Calculations with PBE+D3(BJ) in CP2K 2026.2 are used to answer one question: at which biaxial strain in the (100) plane does SiSn3O8 (Cmmm) reach a mean nearest-neighbour distance of 1.9355 Å, within 0.0008 Å? The choice is restricted. Runs are possible at 0, +1, +2 and +3 %, and not at values in between.

The search begins at 0 %, and this run gives 1.9241 Å. Here the result is too low. Since stretching a crystal usually moves its atoms apart, we can tell where to look rather than guess. The next run uses +1 %, and it yields 1.9303 Å. Drawing a straight line through the last two results, we expect the target near +1.8 %. We run at +2 %, the closest setting available, and obtain 1.9356 Å. The result lies within the tolerance, so no further runs are needed.